We look for the strain along [001] under uniaxial stress at which Ti3VO8 (P-4m2) has a mean nearest-neighbour distance of 1.950 Å. A deviation of up to 0.001 Å is accepted. Each run is a MACE-MPA-0 calculation with MACE 0.3.16. The list of possible settings is fixed: -3, -1.5, 0, +1.5 and +3 %. Runs at other settings are not possible.

The search begins at 0 %, with a result of 1.953 Å.

The value is above the target. To find the direction, a second run is made at -1.5 %. The result is 1.957 Å.

A linear estimate from the last two points puts the target near +1.1 %. We run +1.5 %, the closest setting. It gives 1.950 Å.

That is within the tolerance of the target. The search ends here.